CsPbBr3 (cubic perovskite): volume per atom against strain along [110] under uniaxial stress

Question: at which strain along [110] under uniaxial stress does the volume per atom of CsPbBr3 (cubic perovskite) reach 41.83 Å³, within 0.03 Å³? We answer this with PBE+D3(BJ) calculations in CP2K. The list of possible settings is fixed: -3, -1.5, 0 and +3 %. Runs at other settings are not possible.

The search begins at 0 %, with a result of 42.01 Å³. The last result is too high. The relevant physics is that stretching a crystal usually gives it more volume. −1.5 % lies on the side this suggests. Its result is 41.84 Å³. This matches 41.83 Å³ within the tolerance. No further runs are needed.